# Screening crystals of space group R-3m that contain oxygen for a given band gap

Among 12 crystals of space group R-3m that contain oxygen, which one comes to a band gap of 0.8 eV, within 0.1 eV? To find out, PBE+D3(BJ) calculations are run in VASP, one crystal at a time. Earlier calculations give the following values of formation energy for the candidates.

```
candidate,formation energy (eV/atom)
Ta2Mo2O11,-2.400
Tl2O,-0.604
Ca3As2O8,-2.331
CoNiO4,-0.785
Bi2TeO2,-0.688
Nb2Mo2O11,-2.309
Bi2SO2,-0.880
Bi2SeO2,-0.815
FeNiO4,-0.910
SnSb2O4,-0.943
HgBiO2,-0.648
V2Mo2O11,-2.022
```

The choice is guided by a trend seen earlier for crystals of space group R-3m that contain oxygen. Those with a higher formation energy mostly show a smaller band gap.

First calculated: CoNiO4, giving 0.0 eV. That is below the target, so the next candidate has a lower formation energy: SnSb2O4, at -0.943 eV/atom. It gives 0.0 eV. The value falls short, so the next choice is V2Mo2O11, with a lower formation energy of -2.022 eV/atom. It comes out at 0.7 eV. This crystal is the one that was looked for, so the search stops here.